Goal of this workflow: among 8 films with (111) faces that contain palladium, find one whose maximum atomic spin moment is within 0.06 μB of 1.75 μB. The candidates are calculated one at a time in VASP at the PBEsol level. For reference, the candidates and their mean nearest-neighbour distances from earlier calculations are:

| candidate | crystal structure | film | mean nearest-neighbour distance (Å) |
|---|---|---|---|
| FePd3(111) | Cu3Au type | 11.0 Å | 2.6333 |
| Fe3Au3Pd2(111) | – | 9 Å, Fe at the surface | 2.5606 |
| Ni2Pd3(111) | – | 11 Å, Ni at the surface | 2.5721 |
| Fe3Pd(111) | Cu3Au type | 4.2 Å | 2.4399 |
| GdPd3(111) | Cu3Au type | 7.1 Å | 2.8283 |
| Co3Pd2(111) | – | 10 Å, Pd at the surface | 2.4367 |
| Co2Pd3(111) | – | 11 Å, Co at the surface | 2.5671 |
| CoPd(111) | – | 9 Å, Co at the surface | 2.5301 |

In earlier results for films with (111) faces that contain palladium, the maximum atomic spin moment was mostly larger where the mean nearest-neighbour distance was larger. We use that to pick the next candidate.

For GdPd3(111), the first candidate, we get 6.79 μB. The result is above the target. Next is Fe3Pd(111), whose mean nearest-neighbour distance is smaller at 2.4399 Å, and it comes out at 2.69 μB. Too high, so we pick a candidate with a smaller mean nearest-neighbour distance. Co3Pd2(111) has 2.4367 Å and gives 1.76 μB. Since the value is within the tolerance, this is the crystal the search was meant to find.